Crystals of space group R3m with a prescribed density

Search among 13 crystals of space group R3m for a density of 3.57 g/cm³, within 0.20 g/cm³. Each candidate is calculated separately with HSE06, using the unnamed code.

The table below gives the known mean atomic mass of each candidate.

| candidate | mean atomic mass (u) |
|---|---|
| ZnTe | 96.49 |
| CdTe | 120.00 |
| MgSnAsP | 62.23 |
| CdSnPb2Se4 | 120.18 |
| CaAl4As4Se | 52.67 |
| Al5As2PN2 | 34.37 |
| AgCSN | 41.49 |
| B5As2PN2 | 26.29 |
| Sr2HgPt | 142.73 |
| Mg2Zn3TeSe4 | 68.82 |
| ZnSe | 72.18 |
| HfTaCN | 96.36 |
| Hg5Te2Se3 | 149.51 |

Earlier results for crystals of space group R3m show that those with a higher mean atomic mass mostly have a higher density. This guides the choice of the next candidate.

1. We start with ZnSe. The result is 5.17 g/cm³.
2. The last result is too high, so the next candidate has a lower mean atomic mass: CaAl4As4Se, with 52.67 u. It gives 3.52 g/cm³.

This is the crystal that was looked for. The search took two runs.